# Tuning the band gap of Zn2TeSe (P3m1) by thickness of a film with (11-20) faces

Question: at which thickness of a film with (11-20) faces does the band gap of Zn2TeSe (P3m1) come to 2.562 eV, within 0.050 eV? I answer it with HSEsol calculations in VASP 6.6.1. Structural relaxation was done separately, with PBEsol. My choice is limited to 4.1, 6.2, 8.3 and 10.3 Å.

I start at 4.1 Å. It gives 3.628 eV. I started at one end of the available settings and the value was too high. Every remaining setting lies on one side. With 8.3 Å the value is 2.832 eV. Right way, too small a step. I try 10.3 Å, which gives 2.546 eV. This result is within the tolerance, so no further runs are needed.